**Screening crystals of space group R-3m for mean nearest-neighbour distance**

Among 11 crystals of space group R-3m, one with a mean nearest-neighbour distance of 2.01 Å within 0.01 Å is sought. Candidates are calculated one after another using PET-OMat-S in UPET.

Already known for all candidates is the mean atomic mass, shown in the table below.

\begin{tabular}{lr}
\hline
candidate & mean atomic mass (u) \\
\hline
Al4CuRu & 45.4 \\
Pb2TeS & 143.5 \\
LaCeH4 & 47.2 \\
CoCuS2 & 46.6 \\
Al4CoNiRu2 & 53.5 \\
Cr3Al4C6 & 25.8 \\
SiGe4 & 63.7 \\
PdRh & 104.7 \\
LiFe6Si4 & 41.3 \\
Os6GeAs & 161.1 \\
LiAl2AgPd4 & 74.3 \\
\hline
\end{tabular}

Earlier results for crystals of space group R-3m show that those with a higher mean atomic mass mostly have a larger mean nearest-neighbour distance. This trend guides the choice of candidates.

LaCeH4 is taken first and gives 2.38 Å.

The value lies above the target. The search therefore moves to Cr3Al4C6, with a lower mean atomic mass of 25.8 u, and obtains 2.00 Å.

With its result inside the tolerance, this crystal is the one sought, and no further candidates are examined.